**The effective hole mass across crystals that contain tungsten and how to locate a target value**

Which of these 13 crystals that contain tungsten has an effective hole mass of 2.84 mₑ, within 0.07 mₑ? We calculate the effective hole mass with PBE in CP2K, one candidate at a time. Before these calculations, the structures had been relaxed with PBEsol, which is not the method used for the values here. The table below lists the band gap of each candidate, taken from earlier calculations.

```
candidate     structure  band gap (eV)
MgHgW2O8             P2            2.5
BaSrWMoO8           I-4            4.1
WSn2O5             C2/m            2.1
TiWH2O6              R3            1.9
HfWH2O6             R-3            2.2
SrWS4            I4_1/a            1.2
SrCaW2O8            I-4            4.2
MgZnW2O8             P2            3.1
Mg2ZnCdW4O16         C2            3.1
WSnO5            Pmn2_1            0.7
Sr2CaWO6           Pmmn            2.9
WGe2O5             C2/m            2.7
SrWSe4           I4_1/a            0.6
```

The search is guided by a trend seen in earlier results for crystals that contain tungsten, where a larger band gap mostly goes with a larger effective hole mass.

Our first calculation is for SrWSe4, with a result of 1.01 mₑ. That is too low, so we turn to a crystal with a larger band gap: BaSrWMoO8, with 4.1 eV. It gives 2.78 mₑ. This crystal meets the target of 2.84 mₑ within the tolerance, so it is the one we were looking for. The search took two runs.